## Searching arsenic-doped crystals for a chosen substitution energy

Using r2SCAN in the unnamed plane-wave code, we will calculate the substitution energy of 15 arsenic-doped crystals one by one until we find one at 2.21 eV, allowing a deviation of 0.20 eV. Since the distance to the site's neighbours of each candidate was calculated earlier, we can list it right away:

```
candidate  crystal structure                      defect  mean distance to neighbours (Å)
Mg2Zn3O5                 R3m  As-doped, cell of 40 atoms                             2.29
Cu2GeTeS2               Imm2  As-doped, cell of 30 atoms                             2.36
Y4TaN5                    I4  As-doped, cell of 40 atoms                             2.61
Nb3Si                  Pm-3n  As-doped, cell of 32 atoms                             2.87
Si5Ge3C2                  Cm  As-doped, cell of 30 atoms                             2.35
Ga5InN6                 P3m1  As-doped, cell of 36 atoms                             2.30
Pt2Bi2O7               Fd-3m  As-doped, cell of 44 atoms                             2.49
In4Te3                  R-3m  As-doped, cell of 28 atoms                             3.13
Si5Ge7                    C2  As-doped, cell of 36 atoms                             2.48
BaSi2                 P4_332  As-doped, cell of 24 atoms                             2.60
Cu2S                    Cmcm  As-doped, cell of 24 atoms                             2.32
PbTiO3                  P4mm  As-doped, cell of 40 atoms                             1.92
MgTe                     R3m  As-doped, cell of 42 atoms                             2.67
HfTi3Si8                C222  As-doped, cell of 36 atoms                             2.72
Si6GeC5                   Cm  As-doped, cell of 36 atoms                             1.97
```

Among arsenic-doped crystals, those with a larger distance to the site's neighbours have mostly shown a lower substitution energy in earlier results. That rule guides the choice here. The first candidate is As-doped PbTiO3, and its substitution energy comes out as 7.42 eV. That is too high, so next is a crystal with a larger distance to the site's neighbours: As-doped MgTe, at 2.67 Å. It gives 2.25 eV. This crystal matches the target, which ends the search after two runs.